This section searches 14 crystals of space group Cmmm for one with a maximum zone-centre phonon frequency without LO shift of 860.03 cm⁻¹. A deviation of 20.00 cm⁻¹ is allowed. Each candidate is calculated separately with MACE-MPA-0 in MACE. The mean atomic mass is already known for every candidate. It is listed in the table below.

```
candidate   mean atomic mass (u)
Ta5MoC6                     89.4
Ba3Ti2PbO9                  57.3
Cr2MoO9                     28.7
Sr3ZrSn2O9                  49.0
CoNi3                       58.8
CoRu7                       95.8
Zr2Sn3O10                   46.6
YGa3N4                      44.3
Ba3HfSn2O9                  64.8
SrCaZr2O6                   40.6
LuSc2Al3O9                  32.7
Co3Pd                       70.8
La3Sc2TiO9                  46.6
MnGe3Te4                    97.9
```

Earlier results for crystals of space group Cmmm show a trend. Those with a higher mean atomic mass mostly have a lower maximum zone-centre phonon frequency without LO shift. We use this to guide the choice. The first candidate is CoRu7. Its maximum zone-centre phonon frequency without LO shift comes out as 221.05 cm⁻¹. Since the value is too low, the search moves to a lower mean atomic mass. The next candidate is LuSc2Al3O9, with 32.7 u. It gives 861.00 cm⁻¹. This crystal meets the target. No further candidates need to be checked.